**Finding the strain along [010] under uniaxial stress that gives SrSnO3 (Imma) a chosen mean nearest-neighbour distance**

At which strain along [010] under uniaxial stress does the mean nearest-neighbour distance of SrSnO3 (Imma) reach 2.176 Å, within 0.001 Å? We answer this with MACE-MPA-0 calculations in MACE. We can run the calculation only at 0, +1.2, +2.4 and +3.6 %.

At 0 %, the starting point, the calculation yields 2.170 Å.

So far the value is too low. Given that stretching a crystal usually moves its atoms apart, the search turns to +1.2 %, where the calculation yields 2.172 Å.

Drawing a straight line through the last two results, we expect the target at about +3.6 %. The nearest setting we can use is +3.6 %, which yields 2.178 Å.

The last two runs, joined by a straight line, point to roughly +2.8 %. We choose +2.4 %, the nearest available setting, and find 2.175 Å.

Here the result reaches the target of 2.176 Å within the tolerance, and the search ends.

For reference, the next table gathers all of these runs in the sequence in which they were performed.

```
strain (%)	mean nearest-neighbour distance (Å)
0	2.170
1.2	2.172
3.6	2.178
2.4	2.175
```